Among 10 crystals that contain carbon, we search for one whose band gap equals 4.269 eV to within 0.100 eV. Each candidate is calculated in turn with RPBE+D3 in GPAW. All calculations start from crystal structures that were first relaxed with PBE.

The known mean atomic mass of each candidate is shown below.

| candidate | structure | mean atomic mass (u) |
|---|---|---|
| SiC | zinc blende | 20 |
| Na3LiC2O6 | Cm | 16 |
| Li2CO3 | C2/m | 12 |
| Si4GeC5 | Cm | 25 |
| Sn2CO6 | C222 | 38 |
| NaLi3C2O6 | C2/m | 14 |
| Na2CO3 | C2/m | 18 |
| NaLiCO3 | C2/m | 15 |
| Si2CO6 | C222 | 18 |
| SiC | P3m1 | 20 |

The choice of candidates is guided by earlier results for crystals that contain carbon, in which a higher mean atomic mass usually came with a smaller band gap.

1. We begin with SiC (P3m1), for which the calculation gives 1.978 eV.
2. This is too low, so a crystal with a lower mean atomic mass is chosen next: Li2CO3, with a mean atomic mass of 12 u. It gives 4.597 eV.
3. A linear estimate from the last two results suggests a mean atomic mass near 13 u. The closest remaining candidate is NaLi3C2O6, with 14 u, which yields 4.292 eV.

That crystal meets the target within the tolerance, so the search concludes here, having taken three runs.